Searching crystals of four elements for a wanted longitudinal speed of sound

The question here is which of 14 crystals of four elements reaches a longitudinal speed of sound of 5.568 km/s, give or take 0.100 km/s. We calculated the longitudinal speed of sound one candidate at a time, using MACE-MPA-0+D3(BJ) in MACE.

Here is the mean atomic mass of each candidate, which is known before the search starts.

| candidate | mean atomic mass (u) |
|---|---|
| GaCu2BS4 (I-4) | 41.98 |
| Sc2Zn2CdO6 (R3m) | 39.01 |
| Ca2TiPtO6 (C2/m) | 41.91 |
| ZrTi5N4O6 (Cm) | 30.16 |
| LuNbSi2O8 (I-4m2) | 37.67 |
| HfTiAl4O10 (Amm2) | 30.89 |
| Al2Ga3InAs6 (C222) | 68.96 |
| Mg3ZnSi2O8 (P-3m1) | 23.03 |
| BaSrP4O12 (P2/m) | 30.05 |
| Hf3Ge3N4O6 (Amm2) | 56.59 |
| AlGa3In2Sb6 (Cm) | 99.70 |
| Ca2Al7GaO14 (P1) | 23.45 |
| Li2TaNbO6 (R-3) | 38.37 |
| ScZn3InO6 (R3m) | 41.08 |

Earlier results for crystals of four elements show that those with a higher mean atomic mass mostly have a lower longitudinal speed of sound. We used this to guide which candidate to try.

The first candidate is BaSrP4O12, and its longitudinal speed of sound comes out as 7.419 km/s. This is higher than we want, so we went to Hf3Ge3N4O6, whose mean atomic mass of 56.59 u is higher. We get 5.628 km/s. Since this is within the tolerance of the target, we can stop here.